Matching a target volume per atom in Li2NbBiO6 (R3) through the biaxial strain in the (0001) plane

To find the biaxial strain in the (0001) plane at which the volume per atom of Li2NbBiO6 (R3) comes to 12.749 Å³ (within 0.040 Å³), I ran CHGNet 0.3.0 calculations in the chgnet package. Keep in mind that calculations could only be done for -1, 0, +1 and +2 %.

At +2 %, the first calculation comes out at 13.424 Å³. So far the result is too high, and stretching a crystal usually gives it more volume. That points to 0 %, and running it gave 12.839 Å³. Still short of the target after a step the right way, so the run goes on to −1 %. It gives 12.638 Å³. No setting hits the target. The target of 12.749 Å³ lies between the results for −1 % and 0 %, two neighbouring settings, but neither is within tolerance. The closest is 0 % at 12.839 Å³, and a straight line between the two results reaches the target at about −0.4 %.